This protocol describes a search for the pressure at which the lattice parameter a of BAsO4 (I-4) equals 4.41 Å within 0.02 Å. All runs use PBEsol in Quantum ESPRESSO. No settings other than 0, 3, 6 and 9 GPa can be used for a run.

We start at 9 GPa and obtain 4.20 Å. Known from physics: pressure usually shortens the lattice parameters. With the current value too low, the search moves to 6 GPa and obtains 4.30 Å. A straight line through the two latest points gives about 2.7 GPa. We run the nearest available setting, 3 GPa, and get 4.41 Å. With this, the target of 4.41 Å is met within the tolerance, and the search stops.